# Looking among crystals that contain lithium for one with a given electronic permittivity

The search covers 8 crystals that contain lithium, looking for an electronic permittivity of 2.21 within 0.10, and each candidate is calculated individually with r2SCAN in the unnamed plane-wave code. The table below lists the minimum direct gap for each candidate, taken from earlier calculations.

```
candidate,minimum direct gap (eV)
Li2GeF6 (P321),7.55
Li2PbF6 (P321),4.15
LiNbO3 (R3c),4.07
Li3AlGa2O6 (Cm),1.77
Li2SiF6 (P321),9.58
Li2SnF6 (P321),6.48
Li2HfF6 (P-31m),8.41
LiTaO3 (R3c),4.38
```

Since earlier results for crystals that contain lithium show that a larger minimum direct gap mostly comes with a lower electronic permittivity, that relation is used to decide which candidate to try. First up is LiNbO3, with a result of 4.90. The result is too high, so a crystal whose minimum direct gap is larger comes next. That is Li2SiF6 (9.58 eV), which gives 1.93. Following a linear estimate based on the last two results, a minimum direct gap near 9.06 eV should hit the target. Among the candidates left, Li2HfF6 (8.41 eV) is nearest and gives 2.23. Since this meets the target value 2.21, the search is finished.